The aim is to determine at which share of S replaced by Se the mean nearest-neighbour distance of CdS (zinc blende) reaches 2.5567 Å, within 0.0050 Å. This is addressed with calculations at the LDA level in CP2K. Calculations are available only at 0, 25, 50, 75 and 100 %.

Starting at 100 %, the calculation gives 2.6151 Å. A value that is too high at the very edge of the range leaves only one direction open. Accordingly, 75 % is tried next, with a result of 2.5598 Å. With this result inside the tolerance, the search is complete after two runs.